## Matching a target band gap within crystals that contain oxygen

Using r2SCAN+SOC in the unnamed code, I calculate the band gap of 13 crystals that contain oxygen one at a time until one reaches 3.999 eV within 0.100 eV. Below, each candidate is listed with its mean atomic mass, which I already have.

| candidate | structure | mean atomic mass (u) |
|---|---|---|
| CaCd3O4 | Pm-3m | 55.2 |
| YB3O6 | Ibam | 21.7 |
| Ba2ZrTiO6 | P4/mmm | 51.0 |
| KBiO2 | R-3m | 70.0 |
| Ta2O5 | C2/m | 63.1 |
| ZrHf2TiO8 | I-4 | 52.0 |
| WO3 | Pbcn | 58.0 |
| Li7SbO6 | R3 | 19.0 |
| Zr3HfO8 | P4/mmm | 48.3 |
| BiO2 | C2/c | 80.3 |
| MgTiO3 | R-3 | 24.0 |
| VAg3O4 | I-42m | 54.8 |
| YTaO4 | P-4m2 | 55.6 |

In earlier results for crystals that contain oxygen, the band gap mostly went down when the mean atomic mass went up. This guides the search.

1. My first run is for WO3, and the result is 1.840 eV.
2. The result is below the target. Next is MgTiO3, with a lower mean atomic mass of 24.0 u, which gives 4.056 eV.

With this crystal the search is complete after two runs.